In this example, runs with PBE in GPAW 26.7.0 are made at different settings of biaxial strain in the (0001) plane until the in-plane stress of MnSe (R-3m) lies within 0.20 GPa of -2.43 GPa. The admissible settings are -2, -1, +1 and +2 %, and no values between them are computed.

The search starts at +1 %. The result there is 1.13 GPa.

Result so far: too high. Physical basis for the next step: more stretching needs more tensile stress. Next setting: -2 %, giving -2.35 GPa. The result lies within the tolerance of the target value, and the search stops after two runs.